This search runs through 10 crystals of space group P3m1 to find an effective hole mass of 0.534 mₑ, allowing 0.010 mₑ. Calculations with r2SCAN in the unnamed plane-wave code are done for one crystal at a time. Earlier calculations provide the following minimum direct gap for the candidates.

```
candidate    minimum direct gap (eV)
ZnCdTe2                         1.24
Al6SbAs5                        1.31
Al3GaIn2P6                      1.55
Mg2Pb2TeSe3                     1.96
Zn3CdSe2S2                      1.83
GeSiC2                          4.17
Zn5PbTe5S                       0.89
Mg2ZnCdSe4                      1.88
Zn3PbS4                         1.50
MgZn3Se4                        2.05
```

The choice is guided by earlier results for crystals of space group P3m1. In these, a larger minimum direct gap mostly accompanies a larger effective hole mass. The first candidate is Mg2ZnCdSe4. Its effective hole mass comes out as 0.483 mₑ. The result falls short of the target. The next candidate should have a larger minimum direct gap, and MgZn3Se4, at 2.05 eV, is chosen. It yields 0.377 mₑ. The result for MgZn3Se4 moved away from the target, against the rule of thumb. The minimum direct gap is evidently not all that counts. The search continues. Since the value is too low, the search moves to a larger minimum direct gap. GeSiC2, with 4.17 eV, gives 0.536 mₑ. This crystal fulfils the condition. The search ends after three runs.